### The strain along [100] under uniaxial stress needed for a target uniaxial stress in Ge4TeSe2S (Pm)

Goal: find the strain along [100] under uniaxial stress that brings the uniaxial stress of Ge4TeSe2S (Pm) to 0.17 GPa, give or take 0.04 GPa. Method: rev-vdW-DF2, code: VASP. Calculations can be done at -2, -1, +1 and +2 %, and at no other setting.

Our first setting is +2 %. It gives 0.37 GPa.
Our last value was too high, and since more stretching needs more tensile stress, we know where to look next. The run at +1 % gives 0.19 GPa.
This is close enough to the target of 0.17 GPa, and the search stops after two runs.